This entry searches 9 crystals that contain magnesium for a mean nearest-neighbour distance of 3.0314 Å, allowing a deviation of 0.0400 Å. Each candidate is calculated separately with PBE in GPAW. The candidates, together with their known mean atomic mass, are as follows:

| candidate | structure | mean atomic mass (u) |
|---|---|---|
| Mg2ZnN2 | P-3m1 | 28.4 |
| MgAg2SnS4 | I-4 | 60.9 |
| Ba2MgF6 | P-3m1 | 45.9 |
| MgPb2TeSe2 | P-3m1 | 120.7 |
| LiMg2In2Pd3 | P-4m2 | 75.6 |
| Mg3ZnO4 | C2/m | 25.3 |
| Mg4HgTe5 | Imm2 | 93.6 |
| Sr2MgWO6 | Fm-3m | 47.9 |
| Ca3Mg | Fm-3m | 36.1 |

Earlier results for crystals that contain magnesium show that those with a higher mean atomic mass mostly have a larger mean nearest-neighbour distance. This guides the choice of candidates.

The first candidate is MgAg2SnS4, for which the mean nearest-neighbour distance comes out as 2.4776 Å. This is too low, so a crystal with a higher mean atomic mass is taken next: Mg4HgTe5, whose mean atomic mass is 93.6 u. It gives 2.8198 Å. A straight line through the preceding two results points to a mean atomic mass of about 113.8 u. The candidate nearest this value is MgPb2TeSe2 (120.7 u), for which 3.0043 Å is obtained. This value agrees with the target of 3.0314 Å within the tolerance, so this crystal is the one sought.